For CdSn3S4 (Pm-3m), the biaxial strain in the (001) plane is sought at which the density equals 5.30 g/cm³ to within 0.01 g/cm³. The calculations employ MACE-MPA-0 and were run in MACE. Calculations can be carried out only at the following settings: -2.4, -1.6, -0.8 and 0 %.

The initial run was made at 0 % and produced 5.14 g/cm³. Because stretching a crystal usually lowers its density, a value that is too low indicates which side of the range to pursue. The run at -1.6 % was chosen on that basis and yields 5.26 g/cm³.

A straight line through the last two runs reaches the target at about -2.13 %. The nearest available setting is -2.4 %, which gave 5.32 g/cm³. The search ends without a setting that satisfies the tolerance. The target of 5.30 g/cm³ falls between the results for the adjacent settings -2.4 % and -1.6 %, and both remain outside the tolerance. Of these, -2.4 % comes closest, giving 5.32 g/cm³. A straight line between the two results would reach the target at about -2.13 %.